At which strain along [11-20] under uniaxial stress does Co6WMo (P-6m2) reach a volume per atom of 11.663 Å³, within 0.006 Å³? We answer this with SevenNet-0 calculations in SevenNet 0.13.0. Runs can only be done at -1.5, 0, +1.5 and +3 %.

We start at +1.5 % and obtain 11.621 Å³. It is known that stretching a crystal usually gives it more volume. As the current value is too low, the search moves to +3 % and obtains 11.665 Å³. Since this falls within the tolerance, no further run is needed. An interpolation between runs gives about +2.93 % for exactly 11.663 Å³.